Searching films that contain aluminium for a target ionisation energy

We look for an ionisation energy of 6.2 eV, within 0.1 eV, among 13 films that contain aluminium. Each candidate is calculated in turn with PBE+D3(BJ) in Quantum ESPRESSO. Structural relaxation was done first, with PBEsol, and the calculations here were run on the resulting structures.

For each candidate, the band gap is already available from earlier work. The table lists them.

```
candidate          crystal structure    film  band gap (eV)
AlGaSbAs(11-20)                  R3m   8.3 Å           0.80
Al4C3(11-20)                    R-3m   8.3 Å           0.99
Al3AsP2(100)                    Imm2   7.8 Å           1.28
LaAlO3(11-20)                   R-3c  10.7 Å           3.82
Al2AsP(11-20)                    R3m   3.9 Å           2.06
AlCuSe2(110)                   I-42d   7.9 Å           1.35
GaAlSb2(11-20)                  P3m1   8.7 Å           0.95
AlCuTe2(110)                   I-42d   8.5 Å           0.84
InAlN2(11-20)                   P3m1   8.3 Å           1.03
AlIn2Sb2As(11-20)               P3m1  11.1 Å           0.72
AlInP2(11-20)                    R3m   8.0 Å           1.45
Al2GaAs2P(11-20)                P3m1   4.0 Å           1.87
Al2O3(010)                      Pbcn   4.8 Å           2.43
```

In previous results for films that contain aluminium, the ionisation energy is mostly higher when the band gap is larger. That trend guides which candidate to try.

The search begins with InAlN2(11-20), whose ionisation energy is 5.3 eV. Since the value lies below the target, we take Al2O3(010), whose band gap is larger at 2.43 eV. Its result is 6.2 eV. That matches the target 6.2 eV within the tolerance, and the search ends after two runs.